Target: a maximum zone-centre phonon frequency without LO shift of 284 cm⁻¹ for GaCuS2 (P4/mmm), within 2 cm⁻¹. Variable: strain along [001] under uniaxial stress. Method: PBEsol in GPAW 26.7.0. Runs are available only at 0, +1, +2 and +3 %.

At +1 % the result is 312 cm⁻¹. The result exceeds the target, but one point does not fix the direction. Second run at +3 %: 283 cm⁻¹. The result lies within tolerance. Total: two runs. By interpolation, the value 284 cm⁻¹ is reached at about +2.93 %.